This search looks for the strain along [11-20] under uniaxial stress that gives K2BrCl (R-3m) a volume per atom of 34.073 Å³, within 0.020 Å³. Each run is a calculation with vdW-DF-cx in SIESTA. Runs were possible at a fixed set of values, namely -1.5, 0, +1.5 and +3 %.

The search begins at 0 %, which gives 33.753 Å³.

The value stands too low at this point. Because stretching a crystal usually gives it more volume, the right move is clear. The search goes to +3 %. There it finds 34.073 Å³.

This result is close enough to the target of 34.073 Å³. The search is over after two runs.